We look for the strain along [010] under uniaxial stress at which Al5GaP6 (Cm) has a minimum direct gap of 1.529 eV, within 0.007 eV, and run PBEsol calculations in the unnamed plane-wave code to find it. For this question, the data set offers runs at -2.4, -1.6, -0.8 and 0 % and nowhere else.

The search begins at 0 %, which gives 1.613 eV. A value that is too high at the outermost setting leaves only one direction open. The search therefore tries -0.8 % next and obtains 1.578 eV.

The last two runs, joined by a straight line, point to about -1.92 %. The closest available setting, -1.6 %, gives 1.531 eV. This value falls within the tolerance of the target, so the search ends here after three runs.